## Search over strain along [010] under uniaxial stress for a target minimum direct gap of WMo2S6 (Cm)

Search over strain along [010] under uniaxial stress for WMo2S6 (Cm). Target minimum direct gap: 1.217 eV within 0.010 eV. Each run is a PBE+D3(BJ) calculation in VASP 6.6.1. The available settings are -1.5, -0.75, 0, +0.75 and +1.5 %. No others can be run.

Starting point: 0 %. Result: 1.348 eV. The value lies above the target. A second run at +0.75 % should show the direction. It gives 1.281 eV. By a straight line through the last two results, the target lies near +1.47 %. +1.5 % is the closest setting available. It yields 1.219 eV. The target was 1.217 eV. This result is within the tolerance. No further runs are needed.

The runs described so far are collected in the table below, first to last.

```json
[
  {"strain (%)": 0, "minimum direct gap (eV)": 1.348},
  {"strain (%)": 0.75, "minimum direct gap (eV)": 1.281},
  {"strain (%)": 1.5, "minimum direct gap (eV)": 1.219}
]
```